I searched for the biaxial strain in the (001) plane at which the volume per atom of Si3Ge3Sn4 (Imm2) comes to 25.870 Å³, with a tolerance of 0.060 Å³, running PBEsol in VASP. The only settings I can do runs at are -4.5, -3, -1.5 and 0 %.

At -3 % the first calculation gives 25.424 Å³. So far the value is too low. We know that stretching a crystal usually gives it more volume, so the next setting I tried was 0 %. It gave 26.270 Å³. From a linear estimate on the last two runs, the target should be at about -1.4 %. I went with -1.5 %, the nearest option, and it gives 25.838 Å³. That meets the target within the tolerance, after three runs.